Tuning the lattice parameter c of SiS2 (P2_1/c) by pressure

The aim was to find the pressure at which the lattice parameter c of SiS2 (P2_1/c) came to 5.7985 Å, within 0.0080 Å. The runs used rVV10 in the unnamed plane-wave code. Only a fixed set of settings was available for the simulations: 0, 2, 4 and 8 GPa.

Starting at 8 GPa, the calculation returned 5.7321 Å.

The value so far was too low. Since pressure usually shortens the lattice parameters, the next run used 4 GPa, which gave 5.7979 Å.

That was close enough to 5.7985 Å, and the search ended after two runs.